We want to find the biaxial strain in the (001) plane at which Cs2Sn2Br3Cl3 (Pmm2) has a strain normal to the plane of -1.06 %, allowing a tolerance of 0.20 %. The calculations use r2SCAN in the unnamed code. The calculations are restricted to the following settings: -2.4, -1.2, +1.2 and +2.4 %.

At +2.4 %, the starting point, the result is -2.18 %.

With the value too low, the choice of the next setting follows from the fact that a crystal that is stretched in a plane usually gets thinner across it. Accordingly, +1.2 % is tried next, and it yields -1.12 %.

Since this matches the target of -1.06 % within the tolerance, no further runs are needed.